Calculations with PBEsol in Quantum ESPRESSO are used to search 11 films with (100) faces that contain sulfur for an ionisation energy of 5.626 eV, within 0.050 eV. One candidate is calculated at a time.

For each candidate, the mean nearest-neighbour distance is already known from previous calculations and is listed below.

```
candidate	crystal structure	film	mean nearest-neighbour distance (Å)
AlPS4(100)	I-4	11.1 Å	2.082
ZnCd2SeS2(100)	Imm2	8.1 Å	2.373
CsTlP2S6(100)	Imm2	14.2 Å	2.285
Zn3Se2S(100)	Cmc2_1	17.6 Å	2.350
LiZnPS4(100)	I-4	11.4 Å	2.124
Cd5TeSe2S2(100)	I-4m2	8.6 Å	2.550
VBS4(100)	I-4	10.1 Å	1.941
Pb4TeSeS2(100)	C2/m	14.0 Å	2.827
Hg3SeS2(100)	I-4m2	8.4 Å	2.502
CaSO4(100)	Cmcm	10.5 Å	1.630
Pb2SeS(100)	P4/nmm	6.4 Å	2.690
```

Within films with (100) faces that contain sulfur, earlier results show a lower ionisation energy for most of those with a larger mean nearest-neighbour distance. This serves as a guide in choosing among the candidates. The search begins with LiZnPS4(100). Its ionisation energy is calculated as 6.258 eV. Since the result exceeds the target, the next candidate should have a larger mean nearest-neighbour distance. This is ZnCd2SeS2(100) (2.373 Å), which gives 5.920 eV. Using a linear estimate from the last two results, the target corresponds to a mean nearest-neighbour distance of about 2.590 Å. Cd5TeSe2S2(100) is closest with 2.550 Å, and its calculation yields 5.385 eV. The linear estimate based on the last two results corresponds to a mean nearest-neighbour distance of approximately 2.470 Å. The next candidate is therefore Hg3SeS2(100), with 2.502 Å, which gives 5.400 eV. After four runs, no untried candidate lies within the expected range of mean nearest-neighbour distance, which runs from 2.373 Å to 2.502 Å. The nearest value recorded was 5.400 eV, for Hg3SeS2(100). The search therefore ends here without a result.